Among 9 crystals of space group I4/mcm, one with a minimum direct gap of 0.470 eV within 0.100 eV is sought. Each candidate is calculated separately using WC in SIESTA. Before the calculations, the structures were relaxed using PBEsol.

The following table gives the known mean atomic mass of every candidate.

```
candidate	mean atomic mass (u)
SrZrO3	45
ScTlTe2	126
GePb3O5	86
LaScO3	46
TiPb3O5	83
YTlTe2	137
InTlTe2	144
LuTlTe2	159
ZrPb3O5	88
```

The choice was guided by earlier results for crystals of space group I4/mcm, in which a higher mean atomic mass mostly comes with a smaller minimum direct gap.

The first calculation is for ScTlTe2 and gives 0.947 eV.

The value is above the target, and InTlTe2, with a higher mean atomic mass of 144 u, is tried next. It gives 0.410 eV.

This crystal is therefore the one that was looked for.